Which of 9 crystals of space group Pm-3m has a maximum zone-centre phonon frequency without LO shift of 543.69 cm⁻¹, within 10.00 cm⁻¹? To answer this, candidates are calculated one after another with PBEsol in VASP 6.6.1. The volume per atom of each candidate is known from earlier calculations and is listed in the table below.

```
candidate  volume per atom (Å³)
La4O                      26.54
Nb3MoN4                   10.34
Mg3BiH3                   21.08
Ca3AsBr3                  28.78
Ca3AsF3                   21.56
La3YC                     28.87
Sc3NbN4                   10.83
Ca3AsCl3                  26.33
Cr3InN                    11.61
```

The choice was guided by earlier results for crystals of space group Pm-3m, among which those with a larger volume per atom mostly have a lower maximum zone-centre phonon frequency without LO shift.

For the first candidate, La4O, the result is 283.77 cm⁻¹.

Too low, so a crystal with a smaller volume per atom is tried: Sc3NbN4, at 10.83 Å³, which gives 537.94 cm⁻¹.

This crystal is therefore the one the search was looking for.